Using revPBE+D3 in GPAW 26.7.0, we calculate the band gap of 10 crystals that contain phosphorus one by one until a value of 1.44 eV, within 0.07 eV, is found. The atomic positions and cell shapes had already been relaxed with PBE before the present calculations. As a guide, the following table lists the known mean atomic mass of each candidate.

```
candidate,structure,mean atomic mass (u)
Ga4AsP3,Pmm2,55.84
GaAlP2,R3m,39.66
GaP,wurtzite,50.35
GaIn2As2P,I-4m2,80.03
Ga4AsP2N,Pm,53.72
AlInP2,R3m,50.94
Al5GaAs5P,P3m1,50.85
GaAlP2,P3m1,39.66
Al2AsP,P-4m2,39.96
AlSbP2,R3m,52.67
```

Among crystals that contain phosphorus, a higher mean atomic mass mostly goes with a smaller band gap, as earlier results show. This tells us which candidates to try first.

1. Starting with GaAlP2 (R3m), we obtain a band gap of 1.69 eV.
2. The result lies above the target, and we therefore turn to a crystal with a higher mean atomic mass: Al2AsP, whose mean atomic mass is 39.96 u. It gives 1.55 eV.
3. This is too high, so the next candidate should have a higher mean atomic mass. We take GaP, with a mean atomic mass of 50.35 u, and obtain 1.41 eV.

This is close enough to the target of 1.44 eV, so this is the crystal we set out to find.